From 11 crystals of space group R-3m, a crystal is to be identified whose volume per atom is 23.77 Å³, within 0.70 Å³. The volume per atom is obtained one candidate at a time from PBE calculations in VASP. Already known for all candidates is the mean atomic mass, listed in the table below.

```
candidate  mean atomic mass (u)
GeSnTe2                     112
SrZr2O3                      53
Y3Si2F                       57
GeSe5                        78
InSe                         97
MgSi3N2                      23
Be3I2                        56
Mg5O                         23
Ga2SnO3                      51
HfTiH6                       29
Cs2Cl                       100
```

Since earlier results for crystals of space group R-3m show that a higher mean atomic mass mostly accompanies a larger volume per atom, this relation serves as a guide in choosing among the candidates.

The first candidate is GeSe5, whose volume per atom comes out as 25.34 Å³. The result lies above the target. The next choice is therefore Y3Si2F, whose mean atomic mass of 57 u is lower. Its result is 27.75 Å³. The value for Y3Si2F departs from the target, contrary to expectation from the mean atomic mass. Other factors evidently play a part. The search proceeds. To lower the result, the search moves to a lower mean atomic mass: Ga2SnO3, with 51 u, gives 14.43 Å³. A straight line through the last two results puts the target at a mean atomic mass of about 55 u. Of the crystals left, Be3I2 comes nearest, with 56 u. It gives 23.48 Å³. This lies within the tolerance, and the crystal is accordingly the one sought.